Goal: find which of 10 crystals of space group R3 comes to a maximum zone-centre phonon frequency without LO shift of 689 cm⁻¹, within 20 cm⁻¹. I ran MACE-MPA-0 in MACE, one candidate after another.

I had the mean atomic mass for every candidate beforehand. Here it is:

```
candidate    mean atomic mass (u)
TiAl3O6                        22
Hf2FeCuO6                      57
MnCdSn2O6                      50
AlGaBi2O6                      61
LaScRu2O6                      48
Y3Sc2In3O12                    45
Pt4SbAs7                      119
Mg2HfSiO6                      35
Mn3FeGe4                       64
Lu2MgHfO6                      65
```

In earlier results for crystals of space group R3, the maximum zone-centre phonon frequency without LO shift is mostly lower when the mean atomic mass is higher. This trend guides the choice.

The search starts at LaScRu2O6, whose maximum zone-centre phonon frequency without LO shift is 501 cm⁻¹.

That is too low, so next is a crystal with a lower mean atomic mass: TiAl3O6, with 22 u. It gives 688 cm⁻¹.

This is the crystal I was looking for, so the search ends here.